Finding the right maximum zone-centre phonon frequency without LO shift among crystals of space group Pm

Which of 13 crystals of space group Pm has a maximum zone-centre phonon frequency without LO shift of 726 cm⁻¹, to within 20 cm⁻¹? To find out, the maximum zone-centre phonon frequency without LO shift is calculated for one candidate at a time with SevenNet-l3i5 in SevenNet 0.13.0.

The table that follows sets out the volume per atom for each candidate, taken from earlier calculations.

```
candidate    volume per atom (Å³)
Cu4BiAs3S4                   20.9
HfTiCr2N2                    11.6
MnCoNi2B4                     8.1
TiNiMo2Ge8                   16.4
Ni2Pd2SiGe3                  14.9
Co5Pd3                       12.8
ZrPt3Si4                     16.4
ZnAl6SnN8                    11.4
Si2Ge3SnN8                   12.6
ZnCd5Se5S                    28.1
Cu9Ag3Sn4                    15.7
AlGaSb2N4                    15.0
CoPd2PtSi4                   14.3
```

For crystals of space group Pm, past results indicate that the volume per atom and the maximum zone-centre phonon frequency without LO shift tend to move in opposite directions. A larger volume per atom therefore points to a lower maximum zone-centre phonon frequency without LO shift, which informs the next choice.

Beginning with Cu9Ag3Sn4, we obtain a maximum zone-centre phonon frequency without LO shift of 190 cm⁻¹.

Too low, so we turn to a smaller volume per atom, choosing MnCoNi2B4 (8.1 Å³), which gives 716 cm⁻¹.

This crystal is the one the search set out to find.